Screening crystals that contain lead for a target band gap

Candidates come from a set of 12 crystals that contain lead, and revTPSS calculations in VASP give the band gap of each in turn until one reaches 2.8 eV, within 0.1 eV. The crystal structures come from a prior relaxation with r2SCAN.

For all candidates, the mean atomic mass is available beforehand, as listed below.

\begin{tabular}{lr}
\hline
candidate & mean atomic mass (u) \\
\hline
ZnSn2PbO6 (R3) & 60.6 \\
LuTaPb2O6 (P4/mmm) & 86.6 \\
Ba2SnPbO6 (P4/mmm) & 69.7 \\
SrCaHfPbO6 (F-43m) & 60.9 \\
PbSO3 (P2\_1/m) & 57.5 \\
LaCeCd3Pb3 (P-4m2) & 154.7 \\
Mg3SnPb2Se6 (C2/m) & 90.0 \\
Hg2Pb3S5 (C2/m) & 118.3 \\
Pb2SeS (R-3m) & 131.4 \\
Si5Sn3Pb6 (R3m) & 124.3 \\
ZrAl2PbO6 (I-42m) & 44.8 \\
SiGe2Pb (Cm) & 95.1 \\
\hline
\end{tabular}

For crystals that contain lead, earlier results indicate that the mean atomic mass and the band gap mostly move in opposite directions. The search therefore picks candidates by their mean atomic mass. The search begins with Pb2SeS. Its band gap comes out at 0.4 eV. Since the value is too low, the next choice is SrCaHfPbO6, with a lower mean atomic mass of 60.9 u. The calculation returns 2.8 eV. This crystal matches the target of 2.8 eV, so no further candidate is needed.